### On the pressure required for a given lattice parameter a of Ti4CN3 (Pm-3m)

Calculations with PBEsol, performed in the unnamed plane-wave code, are used to determine the pressure at which Ti4CN3 (Pm-3m) attains a lattice parameter a of 4.1785 Å, to within 0.0020 Å. The set of settings at which calculations were possible is limited to 0, 2.5, 5, 7.5 and 10 GPa.

The starting point is 0 GPa, for which the calculation returns 4.2246 Å. At this stage the result is too high. It is known that pressure usually shortens the lattice parameters, and the search therefore moves to 2.5 GPa. This setting gives 4.2129 Å. On a linear estimate from the last two points, the target should be reached at roughly 9.9 GPa. At 10 GPa, the nearest setting available, the calculation gives 4.1799 Å. The target is thus reached within the tolerance, and the search ends here.